Our question: at what strain along [100] under uniaxial stress does the density of Ta3NbO10 (P1) reach 7.810 g/cm³, within 0.010 g/cm³? We answer it with PBEsol calculations in VASP 6.6.1. Our choice is limited to -3, -1.5, 0, +1.5 and +3 %. Any other setting is outside what we can compute.

We start at −3 %. The result is 7.979 g/cm³.

So far the value is too high. Since stretching a crystal usually lowers its density, the search moves to 0 %. That run gives 7.870 g/cm³.

Draw a straight line through the last two runs. It reaches the target at about +1.7 %. The nearest available setting is +1.5 %. It gives 7.812 g/cm³.

That meets the tolerance. No further runs are needed.

Below, each run appears once, in the order in which it was made.

| strain (%) | density (g/cm³) |
|---|---|
| −3 | 7.979 |
| 0 | 7.870 |
| 1.5 | 7.812 |